The task is to find which of 15 films that contain germanium has a work function of 2.54 eV, within 0.09 eV. The work function is computed with PBE in GPAW, one candidate at a time.

The mean nearest-neighbour distances of the candidates, known from earlier calculations, are as follows:

| candidate | crystal structure | film | mean nearest-neighbour distance (Å) |
|---|---|---|---|
| Al6Cd2Ge(100) | – | 9 Å, Ge at the surface | 2.766 |
| Ti2Pt2Si3Ge(010) | – | 9 Å, Ge at the surface | 2.443 |
| ZnAuGe2(100) | Pmn2_1 | 6.0 Å | 2.564 |
| Ga2GeSn(100) | – | 11 Å, Ge at the surface | 2.772 |
| TiGe2(001) | Fddd | 13.2 Å | 2.635 |
| LiBe2GePb(100) | P4/nmm | 3.9 Å | 2.398 |
| Al2Mo3Ge4(001) | – | 12 Å, Al at the surface | 2.662 |
| PdPtSiGe(010) | Pmc2_1 | 6.2 Å | 2.406 |
| TiSiGe(110) | F222 | 8.5 Å | 2.548 |
| LiGe(110) | I4_1/a | 3.5 Å | 2.616 |
| LaYAlGe2Sn(100) | – | 10 Å, La at the surface | 2.897 |
| Si3Ge3SnC(010) | Cm | 5.7 Å | 2.213 |
| MoSiGe(001) | Cmcm | 4.6 Å | 2.546 |
| YGe(010) | Cmcm | 10.8 Å | 2.855 |
| Si2GeC(11-20) | R3m | 5.3 Å | 2.011 |

Earlier results for films that contain germanium show that those with a larger mean nearest-neighbour distance mostly have a smaller work function. We use this to guide the choice of the next candidate.

Starting with PdPtSiGe(010), we obtain 4.74 eV. To bring the value down toward the target, we try a larger mean nearest-neighbour distance. YGe(010), at 2.855 Å, gives 2.57 eV. This crystal falls within the tolerance of the target, so the search ends with it.